The minimum direct gap of Ga2AsP (Pmn2_1) is to be brought to 1.633 eV, within 0.020 eV, by adjusting the biaxial strain in the (001) plane. Each setting is calculated with r2SCAN using the unnamed plane-wave code. Calculations are available only at the following settings: -2, -1, 0, +1 and +2 %.

At 0 %, the first run yields 1.580 eV. The value is too low. As a single run gives no direction, a second is made at +1 %, giving 1.485 eV. The last two runs, joined by a straight line, point to about -0.6 %. The nearest setting that can be used is -1 %, giving 1.636 eV. As this falls within the tolerance, the search is complete.